### Tuning the shortest interatomic distance of NbP (I4_1md) through the isotropic strain

The question addressed by these r2SCAN calculations in the unnamed plane-wave code is at which isotropic strain the shortest interatomic distance of NbP (I4_1md) equals 2.530 Å, within a tolerance of 0.005 Å. Runs can be performed at -2.67, -1.96, -0.97, 0 and +1.83 %, and at no settings in between.

The search begins at 0 %, with a result of 2.540 Å.

At this point the result is too high. It is known that stretching the lattice lengthens the bonds. This points the search toward −0.97 %, where the value is 2.516 Å.

Both neighbouring settings, −0.97 % and 0 %, miss the tolerance, although the target of 2.530 Å lies between their results. The search therefore reports 0 % as the closest, with 2.540 Å. Interpolating linearly between the two results gives an estimate of about −0.40 %.